This section seeks the pressure that brings the volume per atom of W3MoO12 (P4mm) to 13.58 Å³, within 0.04 Å³. The calculations are done with SevenNet-0 in SevenNet. Only the settings 0, 4, 8, 12 and 16 GPa were available for the runs.

At 8 GPa, the first run yields 13.92 Å³. It is known that pressure lowers the volume per atom. With the present value too high, the next run therefore uses 16 GPa, which yields 13.49 Å³. Choosing 12 GPa, which lies between 8 GPa and 16 GPa, where the target is bracketed, gives 13.70 Å³. Neither of the adjacent settings 12 GPa and 16 GPa meets the tolerance, although the target of 13.58 Å³ lies between their results. The closest result belongs to 16 GPa, with 13.49 Å³. A linear estimate between the two puts the crossing at roughly 14.3 GPa.